At which pressure does the density of BaHfO2F2 (R3m) come to 7.266 g/cm³, within 0.010 g/cm³? This is determined here with PBE calculations carried out in ABINIT. It should be kept in mind that the runs are restricted to the settings 0, 1.5, 3 and 4.5 GPa.

At 0 GPa, the first run gives a value of 7.171 g/cm³. So far the value is too low. Since pressure raises the density, the next setting should lie on the side that corrects this, and 1.5 GPa was chosen. It gave 7.265 g/cm³. The value now agrees with the target of 7.266 g/cm³ within the tolerance, and the search is complete after two runs.